## Finding the biaxial strain in the (0001) plane that gives InAlN2 (P3m1) a target in-plane stress

Which biaxial strain in the (0001) plane brings the in-plane stress of InAlN2 (P3m1) to -5.0 GPa, give or take 0.5 GPa? The answer comes from AM05 calculations in SIESTA. The data set covers -1.6, -0.8, +0.8 and +1.6 % and no intermediate settings.

The search opens with a run at +1.6 %, which gives 4.6 GPa. It is known that more stretching needs more tensile stress. With the current value too high, the next setting is +0.8 %, and it gives 2.3 GPa.

By a linear estimate from the last two runs, the target lies at about -1.74 %. Running at -1.6 %, the nearest available setting, gives -5.2 GPa. With the target of -5.0 GPa met within the tolerance, the search ends.